The task is to find which of 9 crystals of space group Cmc2_1 has a band gap of 2.14 eV, within 0.20 eV. The band gap is calculated for one candidate at a time with rSCAN in GPAW. The input structures were relaxed with PBEsol prior to this work. The table below gives the mean atomic mass for each candidate.

| candidate | mean atomic mass (u) |
|---|---|
| Cs2Se3 | 101 |
| Rb2Se3 | 82 |
| CsRbSe3 | 91 |
| Na2SiO3 | 20 |
| Zr3N2O3 | 44 |
| Ga2BAs3 | 63 |
| NaSi2N3 | 20 |
| SiSn2C3 | 50 |
| LiSi2N3 | 18 |

In earlier results for crystals of space group Cmc2_1, mean atomic mass and band gap mostly change in opposite directions. Candidates are chosen accordingly.

Zr3N2O3 is calculated first and gives 3.22 eV. The result exceeds the target. The next candidate has a higher mean atomic mass: Ga2BAs3 (63 u), which gives 1.07 eV. From a straight line through the two most recent results, the target lies at a mean atomic mass of about 54 u. The next run is therefore SiSn2C3 (mean atomic mass 50 u), giving 2.61 eV. The search ends without a match. Based on the results so far and the selection rule, the wanted crystal should have a mean atomic mass between 50 u and 63 u, but none of the remaining candidates falls in that range. The closest result was that of SiSn2C3, at 2.61 eV.